Tuning the volume per atom of NiH2O2 (P-3m1) by biaxial strain in the (0001) plane

The target was a volume per atom of 7.468 Å³ for NiH2O2 (P-3m1), with a tolerance of 0.010 Å³, and the setting to find was the biaxial strain in the (0001) plane. All runs used r2SCAN+rVV10 in VASP 6.6.1. I was limited to runs at -0.75, 0, +0.75 and +1.5 %, so no intermediate settings were tried.

The starting point was 0 %, and the run there gave 7.436 Å³. Since stretching a crystal usually gives it more volume and the current value was too low, the next run went to +0.75 %. That run gave 7.501 Å³. No setting hit the target. The results for 0 % and +0.75 %, which are neighbours among the available settings, bracketed 7.468 Å³, but neither was within the tolerance. The closest was 0 % at 7.436 Å³, and a straight line between the two results reaches the target at about +0.37 %.